# Searching crystals that contain indium for a chosen minimum direct gap

Among 14 crystals that contain indium, which one has a minimum direct gap of 0.8 eV (within 0.1 eV)? We compute candidates singly with r2SCAN in VASP 6.6.1. The structures come from a prior relaxation with PBE.

We start from the known mean atomic mass of all candidates:

| candidate | structure | mean atomic mass (u) |
|---|---|---|
| Al2InN3 | Immm | 35.1 |
| Al3InAs3P | R3m | 56.4 |
| Sc2AlInN4 | P2/m | 36.0 |
| Al3InN4 | P-6m2 | 31.5 |
| Ga2InBiO6 | R3 | 55.9 |
| Al3GaInN5 | R3m | 33.6 |
| Sc6InN7 | R-3m | 34.5 |
| Al2InP3 | Cmc2_1 | 43.6 |
| InHF2 | P4/mmm | 38.5 |
| GaIn3P4 | R3m | 67.3 |
| GaIn2As2P | Imm2 | 80.0 |
| CsZr2InO6 | P4/mmm | 52.6 |
| ScInN2 | P4/mmm | 46.9 |
| YSc2InN4 | R3m | 43.7 |

To choose candidates, we use a trend from earlier results: among crystals that contain indium, a higher mean atomic mass mostly comes with a smaller minimum direct gap. We start with Al3GaInN5, which gives 1.6 eV. The value lies above the target, so the next candidate has a higher mean atomic mass: YSc2InN4 at 43.7 u, giving 2.0 eV. Contrary to the rule, YSc2InN4 lands further from the target, so other factors besides the mean atomic mass matter. We continue. Since the value is too high, we choose Al3InAs3P, with a higher mean atomic mass of 56.4 u, and obtain 1.4 eV. A straight line through the last two results places the target at a mean atomic mass of about 69.1 u. Among the remaining candidates, GaIn3P4 comes nearest, with 67.3 u, and gives 0.8 eV. With this the target 0.8 eV is reached, and this crystal is our answer. The search uses four runs.